### Finding the share of C replaced by P that gives TiTaNbC3 (P3m1) a chosen lattice parameter c

We want to find the share of C replaced by P at which the lattice parameter c of TiTaNbC3 (P3m1) reaches 7.653 Å, within 0.010 Å. To answer this, we run PBEsol calculations in VASP. Only the following settings can be computed: 0, 3.7, 8.33 and 16.67 %.

We begin at 8.33 %, which gives 7.686 Å. This is too high, and a single run does not tell us which way to go, so we make a second run at 0 %. It gives 7.601 Å.

If we draw a straight line through the last two results, it meets the target near 5.1 %. We therefore run at 3.7 %, the closest available setting, and obtain 7.655 Å. That lies close enough to the target of 7.653 Å, and the search is complete after three runs.